### Which biaxial strain in the (001) plane gives LaB3O6 (C2/c) the wanted minimum direct gap

For LaB3O6 (C2/c), we vary the biaxial strain in the (001) plane and calculate the minimum direct gap with PBEsol in Quantum ESPRESSO until it meets 4.89 eV, within 0.01 eV. For this question, the workflow performs runs at -1.2, 0, +1.2 and +2.4 % and at no intermediate setting.

At −1.2 %, the first calculation yields 5.13 eV. Because the first run already sits at an extreme setting and its value is too high, the search can only move in one direction. The next run takes 0 % and yields 5.07 eV. Continuing in the same direction, we run at +2.4 %, which returns 4.89 eV. The target of 4.89 eV is met within the tolerance, so no further run is needed.